# Identification of a crystal with a prescribed work function among films that contain oxygen

Among 11 films that contain oxygen, the one with a work function of 4.6 eV, within 0.1 eV, is sought. The work function is calculated for one candidate at a time with PBEsol in Quantum ESPRESSO 7.5. The candidates are listed below together with their mean nearest-neighbour distance, taken from earlier calculations.

```
candidate,crystal structure,film,mean nearest-neighbour distance (Å)
Mg5Zn3Cu2O10(001),–,"11 Å, Cu at the surface",2.1012
Sr4Sb2O(100),I4/mmm,7.4 Å,2.8239
NbVCO(11-20),R3m,7.6 Å,1.9964
CuRhO2(10-10),R-3m,5.3 Å,1.8403
TiCrO4(100),Cmmm,12.7 Å,1.8323
Cr2SeO3(100),–,"9 Å, Se at the surface",1.9200
TaNb3O8(100),Cmmm,3.5 Å,1.9692
TaWO4(010),Cmmm,10.6 Å,1.9670
Hf2V2SO7(010),–,"13 Å, S at the surface",1.9804
Sr2CuO3(001),Immm,12.5 Å,2.1215
HfWO4(101),P4/mmm,8.6 Å,2.0550
```

Earlier results for films that contain oxygen show that those with a larger mean nearest-neighbour distance mostly have a smaller work function. This was used to guide the choice of candidates.

The search is started with TiCrO4(100), which gives 6.3 eV. A crystal with a larger mean nearest-neighbour distance is required because the result lies above the target. Sr2CuO3(001), with a mean nearest-neighbour distance of 2.1215 Å, is calculated next and gives 2.1 eV. A straight line through the last two results places the target at a mean nearest-neighbour distance of about 1.9494 Å. Of the remaining candidates, TaWO4(010) (1.9670 Å) comes closest and gives 4.6 eV. This is within the tolerance of the target, 4.6 eV, and this crystal is therefore identified as the one sought. The search ended after three runs.